Using MACE-MPA-0+D3(BJ) in MACE 0.3.16, we searched for the thickness of a film with (10-11) faces at which the mean nearest-neighbour distance of CdTiO3 (R-3) came to 1.8947 Å, within 0.0020 Å. Calculations could be done only for the settings 4.3, 8.7, 13 and 17.4 Å, and no values between or beyond these were available.

The search began at 13 Å, with a result of 1.9319 Å. The value was above the target. Since one run could not show the direction, a second run was made at 17.4 Å, which gave 1.9364 Å.

The direction was wrong. A run on the other side, at 8.7 Å, gave 1.9253 Å. The direction was right but the step was too small. A run further on, at 4.3 Å, gave 1.8958 Å. This was close enough to 1.8947 Å: 4.3 Å gave 1.8958 Å, and the search was finished after four runs.